Selecting one of the crystals of space group C2/m by its maximum zone-centre phonon frequency without LO shift

The search looks among 13 crystals of space group C2/m for one with a maximum zone-centre phonon frequency without LO shift of 1083.86 cm⁻¹, to within 30.00 cm⁻¹. Candidates are calculated one after the other with MACE-MPA-0+D3(BJ) in MACE.

Earlier calculations provide the mean nearest-neighbour distance for all candidates, shown in the table.

```
candidate    mean nearest-neighbour distance (Å)
GeSnSe4                                    2.606
Mg2N2O7                                    1.490
Ti2Sn3S10                                  2.487
Si3CO8                                     1.654
Sr2TaBiO6                                  2.136
Ce3HfO8                                    2.261
In2CuAuO4                                  2.012
Mg3Zn2Pb3S8                                2.584
SiSn3S8                                    2.432
LiHf2BiO6                                  2.028
Mg3Zn2Be3S8                                2.243
Zr3Se4S2                                   2.612
Li2LaAlO4                                  1.916
```

For crystals of space group C2/m, earlier results suggest that the maximum zone-centre phonon frequency without LO shift is mostly lower where the mean nearest-neighbour distance is larger. The choice of candidates follows this trend. First, LiHf2BiO6 is calculated. Its maximum zone-centre phonon frequency without LO shift is 703.27 cm⁻¹. Since the value is too low, the search turns to a smaller mean nearest-neighbour distance, choosing Mg2N2O7 (1.490 Å). It gives 1089.45 cm⁻¹. This crystal is the one that was looked for, so the search ends after two runs.